Setting the biaxial strain in its plane to match a wanted mean nearest-neighbour distance for WMo3Se7S (single layer)

At what biaxial strain in its plane does WMo3Se7S (single layer) reach a mean nearest-neighbour distance of 2.4851 Å, to within 0.0010 Å? To find out, we run r2SCAN calculations in VASP 6.6.1 at several settings. You can choose from -2, -1, 0, +1 and +2 %. Other settings cannot be run.

At +1 %, the first calculation comes out at 2.5057 Å. Running 0 % next gives 2.4988 Å. This setting was chosen because the value was too high and stretching a crystal usually moves its atoms apart. Going by a straight line through the two latest results, the target should be at roughly −2.0 %. So we take −2 %, the nearest available, and obtain 2.4858 Å. The result falls within the tolerance, which completes the search.